At which pressure does TiPbSO2 (P4mm) have a lattice parameter c of 5.676 Å, within 0.050 Å? We answer this question with PBE calculations in Quantum ESPRESSO 7.5. Our runs are limited to the settings 0, 5, 10 and 20 GPa.

The search starts at 0 GPa, where the result is 5.829 Å. So far the result is too high. We know that pressure usually shortens the lattice parameters. This points to 10 GPa, which yields 5.214 Å. Because one result at 0 GPa and one at 10 GPa enclose the target, we place the next run at 5 GPa, between them, which gives 5.576 Å. The target of 5.676 Å lies between the results for 0 GPa and 5 GPa, two neighbouring settings, but neither result falls within the tolerance. The closest is 5 GPa, with 5.576 Å. A straight line between the two results reaches the target at about 3.0 GPa.